## Finding the biaxial strain in the (001) plane that gives BaSn2PbO6 (Amm2) a chosen volume per atom

The task: find the biaxial strain in the (001) plane at which BaSn2PbO6 (Amm2) has a volume per atom of 14.322 Å³, within 0.030 Å³. We calculate with PBE in Quantum ESPRESSO. We restrict the search to -1.6, -0.8, 0, +0.8 and +1.6 %, since these are the only settings at which a run is possible.

We start with 0 % and obtain 14.462 Å³.

So far the result is too high. We know that stretching a crystal usually gives it more volume. This points us to -0.8 %, and the run there gives 14.307 Å³. This is within the tolerance, so the search stops here.